We wanted to find the pressure at which the volume per atom of SiS2 (Ibam) came to 19.42 Å³, within 0.70 Å³, and answered this with r2SCAN calculations in the unnamed plane-wave code. Runs could be carried out only at 0, 1.8, 4.2, 9, 18, 45 and 60 GPa, so the search was restricted to these settings.

The first run, at 1.8 GPa, gave 22.95 Å³.

The result so far was too high. Since pressure lowers the volume per atom, the next run used 18 GPa, which gave 16.91 Å³.

According to a straight line through the two latest points, the target lay near 11.3 GPa. A run at 9 GPa, as close to this as possible, gave 19.01 Å³.

With the result inside the tolerance around the target of 19.42 Å³, the search finished after three runs.